This section describes a search among 11 crystals that contain cadmium for a minimum optical phonon frequency of 44 cm⁻¹, with a tolerance of 2 cm⁻¹. Calculations are performed with PBE in SIESTA, one candidate at a time. The bulk modulus of each candidate, known from earlier calculations, is listed below.

```
candidate    structure  bulk modulus (GPa)
CdHgS2             R3m                  53
MgCd2HgTe4          Cm                  38
CdGeN2            P3m1                 112
SrCdF4            R-3m                  79
Cd6SeS5           P3m1                  54
CdS           wurtzite                  61
YCd4AsO4        P4/mmm                  82
NaCdP           P6_3mc                  29
Li2LaCd        Heusler                  36
Na6ZnCd2          C2/m                  17
CdPt3       Cu3Au type                 187
```

Among crystals that contain cadmium, earlier results show that the minimum optical phonon frequency is mostly higher where the bulk modulus is higher. The candidates are chosen with this in mind.

As the first candidate, MgCd2HgTe4 is calculated, and its minimum optical phonon frequency comes out as 27 cm⁻¹. This result is below the target, so a crystal with a higher bulk modulus is taken next: Cd6SeS5, whose bulk modulus is 54 GPa. It gives 25 cm⁻¹. The result for Cd6SeS5 moved away from the target, contrary to the rule of thumb, which shows that the bulk modulus is not the only factor. The search is continued. A higher bulk modulus is sought in the next candidate because the last result lies below the target. This leads to YCd4AsO4, with 82 GPa, which gives 50 cm⁻¹. From the last two results, a linear estimate points to a bulk modulus of roughly 75 GPa. Among those left, SrCdF4 is closest with 79 GPa. It returns 84 cm⁻¹. Contrary to expectation, SrCdF4 gives a value further from the target. This indicates that the bulk modulus is not all that counts, and further candidates are considered. A lower bulk modulus is sought in the next candidate because the last result lies above the target. This leads to CdS, with 61 GPa, which gives 45 cm⁻¹. For CdS, the calculated value of 45 cm⁻¹ is sufficiently close to the target, so no further candidates are needed.